### Search over pressure for a chosen volume per atom of Au8S (F-43m)

This search sought the pressure giving Au8S (F-43m) a volume per atom of 18.2 Å³, within 0.1 Å³. All runs used PBEsol with Quantum ESPRESSO. Runs were possible only at 0, 2, 4 and 6 GPa.

A first calculation at 0 GPa returned 19.0 Å³. The last value came out too high. As pressure lowers the volume per atom, the appropriate side was clear, and 4 GPa produced 18.5 Å³.

A straight line through the two latest runs gave about 6.4 GPa for the target, so the next run was at 6 GPa, the closest available. It gave 18.2 Å³. This was close enough to 18.2 Å³ to end the search. In total it took three runs.